### Finding the thickness of a film with (001) faces that gives HfO2 (P2_1/c) a target mean nearest-neighbour distance

To find the thickness of a film with (001) faces that brings the mean nearest-neighbour distance of HfO2 (P2_1/c) to 2.0029 Å (within 0.0020 Å), I ran a series of MACE-MPA-0 calculations in MACE 0.3.16. My runs are limited to 5.3, 7.9, 10.6 and 13.2 Å, with nothing in between.

At 7.9 Å the first calculation gives 1.9948 Å.
That is too low, and one run doesn't tell me which way to go, so I made a second run at 5.3 Å. It gives 1.9844 Å.
The change moved away from the target, so the next run was at 10.6 Å, in the other direction, which gives 2.0023 Å.
This is close enough to 2.0029 Å, so no further runs were needed.